At which biaxial strain in the (010) plane does the density of CuSn4 (Ccce) reach 7.16 g/cm³, within 0.02 g/cm³? Calculations with MACE-MPA-0 in MACE answer this. Runs are available only at -3, -1.5, 0, +1.5 and +3 %.

A first calculation at 0 % yields 7.25 g/cm³. So far the value was too high. The next setting, +3 %, lies on the side indicated by the fact that stretching a crystal usually lowers its density. Its result was 7.06 g/cm³. A linear estimate from the last two results puts the target near +1.4 %. The closest setting is +1.5 %, which gives 7.16 g/cm³. This lies within the tolerance of the target, so the search ends.